A target formation energy among crystals that contain lead

Here the task is to find, among 10 crystals that contain lead, a crystal whose formation energy is 0.447 eV/atom, with a tolerance of 0.100 eV/atom. Each candidate is calculated separately with PBE, running VASP. I already know the mean atomic mass of all candidates. Here it is:

| candidate | mean atomic mass (u) |
|---|---|
| LiAlPb2O6 (Pmm2) | 54.4 |
| LaNbPb2O6 (P4/mmm) | 74.2 |
| ScTaPb2O6 (Pmm2) | 73.6 |
| Mn2NiAuPb2 (R3m) | 130.0 |
| CuPbS2 (P4/mmm) | 83.7 |
| CaTi2PbO6 (I4mm) | 43.9 |
| Si6SnPb (P-42m) | 61.8 |
| SnPbSO2 (Amm2) | 78.0 |
| MnHgPb (P-43m) | 154.2 |
| Sn4Pb2Se5S (Cm) | 109.7 |

Earlier results tell me that, for crystals that contain lead, the formation energy mostly follows the mean atomic mass. This guides which candidate I try next.

To begin, I calculate LaNbPb2O6 and obtain a formation energy of -1.932 eV/atom. The value falls short, so I look for a higher mean atomic mass and pick MnHgPb, at 154.2 u. Its result is 0.377 eV/atom. The result lies within the tolerance of the target, which makes this the crystal I wanted.